Which of 11 crystals of space group P3m1 that contain oxygen has a mean nearest-neighbour distance of 2.27 Å, within 0.02 Å? We calculate the mean nearest-neighbour distance one candidate at a time with PBE in CP2K. The known mean atomic mass of all candidates is listed in the following table.

| candidate | mean atomic mass (u) |
|---|---|
| ReWMoO9 | 51 |
| BaSrMnSnO6 | 49 |
| Ba2SeO | 92 |
| CaTiTeO2 | 50 |
| LaTiBi2O6 | 70 |
| LiYSeO | 48 |
| YAlO3 | 33 |
| LaYO3 | 55 |
| HfTi2SnO8 | 43 |
| Zn2CdO3 | 49 |
| LaLu2TiO6 | 63 |

Candidates are chosen using a trend seen in earlier results for crystals of space group P3m1 that contain oxygen. Those with a higher mean atomic mass mostly show a larger mean nearest-neighbour distance. The first result, for CaTiTeO2, is 2.23 Å. Since the value is below the target, we turn to ReWMoO9, with a higher mean atomic mass of 51 u. It returns 1.88 Å. Against the rule of thumb, ReWMoO9 took the value further from the target. The mean atomic mass alone does not decide the outcome, and we go on. To raise the value, the next candidate has a higher mean atomic mass. This is LaTiBi2O6 at 70 u, giving 2.28 Å. With this, the crystal that was looked for is found.